This search determined the biaxial strain in the (001) plane at which the density of ScInCu2O4 (P2/m) equalled 5.089 g/cm³ within 0.007 g/cm³, using revPBE in SIESTA. Calculations could be carried out only at -1, -0.5, 0, +0.5 and +1 %.

The search began at 0 %, where the calculation gave 5.162 g/cm³.

The result up to this point was too high. Because stretching a crystal usually lowers its density, the setting was changed to +1 %. This gave 5.090 g/cm³.

This met the tolerance, and the search stopped after two runs.